# Search over biaxial strain in the (100) plane for a given strain normal to the plane in ZrHfAs4 (Pmn2_1)

For ZrHfAs4 (Pmn2_1), the biaxial strain in the (100) plane that gives a strain normal to the plane of -0.91 %, within 0.20 %, is sought here with MACE-MPA-0 in MACE. Calculations can be carried out only at the following settings: -3, -1.5, +1.5 and +3 %.

The search starts at -1.5 %, which gives 1.06 %.

At this stage the value is too high. Given that a crystal that is stretched in a plane usually gets thinner across it, +1.5 % is the setting to try next, and it gives -0.89 %.

Here the result falls within the tolerance, which concludes the search.